For ZrHfCl8 (P2), we want a mean nearest-neighbour distance of 2.382 Å (within 0.001 Å) and ask which pressure gives it. Calculations with MACE-MPA-0+D3(BJ) in MACE were used to find out. Our choice was restricted to the settings we could actually run, which were 0, 2, 4 and 8 GPa.

The run at 0 GPa comes out at 2.389 Å. So far the value is too high. We know that pressure usually brings the atoms closer together, so the next step was 2 GPa, which gave 2.382 Å. This meets the target of 2.382 Å within the tolerance, which ends the search.